**MgSe (rock salt): setting the band gap by isotropic strain**

The question is which isotropic strain brings the band gap of MgSe (rock salt) to 1.83 eV, within 0.01 eV. Calculations with LDA in the unnamed code answer it. The available settings are -3, -2.5, -2, -1.5, -1, -0.5, 0, +0.5, +1, +1.5, +2, +2.5 and +3 %. No others can be run.

The first run, at 0 %, gives 1.72 eV. The value falls short of the target. One run cannot show which way to go. A second run at -2.5 % gives 1.84 eV. This is within the tolerance. The search ends.